The task is to find the biaxial strain in the (0001) plane at which the Fermi velocity of TaWSiC (R3m) reaches 4.11 ×10⁵ m/s, within 0.01 ×10⁵ m/s. Calculations with PBE in GPAW answer this. Calculations are available only at -2, -1, 0, +1 and +2 %.

The search starts at 0 %. The result is 4.14 ×10⁵ m/s.
This is above the target. A second point is needed to see the trend. At −1 % the value is 4.18 ×10⁵ m/s.
By a straight line through the last two results, the target lies at about +0.7 %. Of the available settings, +1 % is nearest. It yields 4.11 ×10⁵ m/s.
This value is close enough to the target. The search is complete.